The question is which of 10 crystals of space group I-4m2 that contain oxygen has a minimum direct gap of 5.10 eV, within 0.10 eV. We calculate the minimum direct gap for one candidate at a time, with HSE06 in VASP. We took the crystal structures from an earlier relaxation with PBEsol.

Each candidate is listed below with its mean atomic mass, which is known in advance.

| candidate | mean atomic mass (u) |
|---|---|
| HfTiSi2O8 | 34 |
| TiSi2SnO8 | 29 |
| ZrSi2SnO8 | 33 |
| HfSi2GeO8 | 36 |
| HfSiO4 | 45 |
| LaTaSi2O8 | 42 |
| TiSiO4 | 23 |
| ZrSiO4 | 31 |
| Ti2CO2 | 28 |
| ZrHfGe2O8 | 45 |

Among crystals of space group I-4m2 that contain oxygen, a higher mean atomic mass mostly goes with a larger minimum direct gap, as earlier results show. We use this to choose which candidate to calculate. We start with TiSiO4 and obtain a minimum direct gap of 3.98 eV. That is too low, so a crystal with a higher mean atomic mass is next: TiSi2SnO8, with a mean atomic mass of 29 u. It gives 4.75 eV. We are below the target and go to a higher mean atomic mass: the calculation for ZrSiO4, with a mean atomic mass of 31 u, yields 5.04 eV. That meets the target of 5.10 eV, so the search stops with this crystal.